## Screening films with (110) faces that contain rubidium for a target surface energy

The task is to find, among 8 films with (110) faces that contain rubidium, a crystal whose surface energy is 0.090 J/m² within 0.010 J/m². Each candidate is calculated in turn with PBEsol, using VASP.

We begin with the mean nearest-neighbour distance of each candidate, known from previous calculations and set out below.

```
candidate       crystal structure    film  mean nearest-neighbour distance (Å)
RbBr(110)               CsCl type   8.6 Å                               3.4987
Rb2SiF6(110)                Fm-3m   8.9 Å                               1.9740
CsRbPt3S4(110)               Fmm2   8.3 Å                               2.5423
CsRb3(110)                  Fm-3m   4.0 Å                               4.8659
RbCl(110)               CsCl type  13.7 Å                               3.3377
RbInS2(110)                 I-42d   7.8 Å                               2.6010
RbKIBr(110)                P4/mmm  13.8 Å                               3.4216
Rb3I2Br(110)               P4/mmm  12.1 Å                               3.5845
```

For films with (110) faces that contain rubidium, earlier results indicate that the surface energy is mostly lower where the mean nearest-neighbour distance is larger. We let this steer the search. Take RbBr(110) first. Its calculated surface energy is 0.170 J/m². Too high, so a larger mean nearest-neighbour distance is wanted. We take Rb3I2Br(110) (3.5845 Å), which yields 0.138 J/m². To bring the value down, we move to CsRb3(110), whose mean nearest-neighbour distance of 4.8659 Å is larger. Its result is 0.088 J/m². The search is complete: CsRb3(110) gives 0.088 J/m², found after three runs.